### Finding the pressure at which ScAlN2 (P-4m2) attains a chosen lattice thermal conductivity at 300 K

Using PBEsol in VASP 6.6.1, I searched for the pressure at which the calculated lattice thermal conductivity at 300 K of ScAlN2 (P-4m2) equals 85.7 W/(m K) to within 0.1 W/(m K). Calculations can be carried out only at the following settings: 0, 1.5, 3 and 4.5 GPa.

I started the search at 1.5 GPa, which gave 84.8 W/(m K). With the result below the target and no direction yet known, I tried 0 GPa next, which gave 83.5 W/(m K). A straight line through the last two runs reaches the target at about 2.5 GPa. The nearest available setting is 3 GPa, which gave 85.7 W/(m K). The result agrees with the target within the tolerance, and the search was complete after three runs.